Search among crystals of space group C2 for a set band gap

Target: a band gap of 3.9 eV, within 0.2 eV, for one of 12 crystals of space group C2. Calculations are done one at a time with r2SCAN in VASP. Relaxation of the structures was done separately, with PBE, before the runs listed here. The mean atomic mass, already known, is listed for each candidate:

```json
[
  {"candidate": "TaNbP2", "mean atomic mass (u)": 84},
  {"candidate": "Co4SiGe7", "mean atomic mass (u)": 64},
  {"candidate": "Sn2CO6", "mean atomic mass (u)": 38},
  {"candidate": "BiSbTe3", "mean atomic mass (u)": 143},
  {"candidate": "Zr2HfTiN4", "mean atomic mass (u)": 58},
  {"candidate": "Ga2In2As3P", "mean atomic mass (u)": 78},
  {"candidate": "BiSbS3", "mean atomic mass (u)": 85},
  {"candidate": "ScInSi2O7", "mean atomic mass (u)": 30},
  {"candidate": "Sc3Ga2InN6", "mean atomic mass (u)": 39},
  {"candidate": "Al2Ga3In3P8", "mean atomic mass (u)": 53},
  {"candidate": "LaTa2AlO8", "mean atomic mass (u)": 55},
  {"candidate": "BiSbSe3", "mean atomic mass (u)": 114}
]
```

Choice of candidate uses a trend from earlier results: among crystals of space group C2, those with a higher mean atomic mass mostly have a smaller band gap. Run 1 is Sc3Ga2InN6. Result: 2.1 eV. The result is below target. Next comes ScInSi2O7, whose mean atomic mass is lower at 30 u, and it gives 4.1 eV. It meets the target of 3.9 eV. This is the crystal sought.